### Adjusting strain along [001] under uniaxial stress to reach a set density for Rh (fcc)

Aim: find the strain along [001] under uniaxial stress at which Rh (fcc) has a density of 12.280 g/cm³, within 0.008 g/cm³. Calculations with PET-OMat-S in UPET. Runs can be set up at -3, -2, -1 and 0 %. Intermediate settings are not possible.

Initial setting 0 %. Result: 12.171 g/cm³. Current value: too low. Since stretching a crystal usually lowers its density, the next setting is -2 %. Result: 12.260 g/cm³. Right direction, too short a step. Run at -3 %: 12.302 g/cm³. Between -3 % and -2 % there is no further setting, and the target 12.280 g/cm³ lies between their results without either being within tolerance. Nearest result: 12.260 g/cm³, from -2 %. Estimated crossing by straight line: about -2.5 %.